# Finding the strain along [100] under uniaxial stress that gives Si9Ge (I-4m2) a chosen volume per atom

For Si9Ge (I-4m2), we search for the strain along [100] under uniaxial stress that gives a volume per atom of 20.123 Å³ within 0.020 Å³. The calculations use Tersoff in LAMMPS 22 Jul 2025. Only the settings -1.6, -0.8, 0, +0.8 and +1.6 % are open to calculation.

A first calculation at 0 % gives 20.275 Å³. So far the result is too high, and stretching a crystal usually gives it more volume. The search therefore continues with −1.6 % and obtains 20.120 Å³. This lies within the tolerance of the target, so the search ends.